Control of the width of the top valence band of ZnS (wurtzite) through the pressure

The question here is at which pressure the width of the top valence band of ZnS (wurtzite) reaches 2.39 eV, within 0.02 eV. I answered it with r2SCAN calculations in the unnamed plane-wave code. Only a fixed set of settings could be run, namely -2, -1, 0, 0.3, 0.7, 1.5, 3, 5 and 7.5 GPa.

At -1 GPa, the first calculation yielded 2.14 eV. Too low a value and no indication of direction led to a second run, at 0 GPa, which yielded 2.19 eV. The direction was correct, the distance not. At 0.7 GPa, further along, the result was 2.22 eV. The last two runs, joined by a straight line, point to about 4.67 GPa. I therefore calculated at 5 GPa and obtained 2.39 eV. Since this value lies within the tolerance, no further runs were needed, and the search took four runs in total.